WSeS (P6_3mc): biaxial strain in the (0001) plane required for a target density

At which biaxial strain in the (0001) plane does the density of WSeS (P6_3mc) come to 8.686 g/cm³, within 0.020 g/cm³? This is determined with r2SCAN+D3(BJ) in GPAW. The accessible settings are limited to -1, 0, +1 and +2 %.

The calculation at 0 % comes first and gives 8.536 g/cm³.

The value so far is too low. Since stretching a crystal usually lowers its density, the next setting is -1 %, which gives 8.675 g/cm³. The result matches the target of 8.686 g/cm³ within tolerance, and no further runs are needed.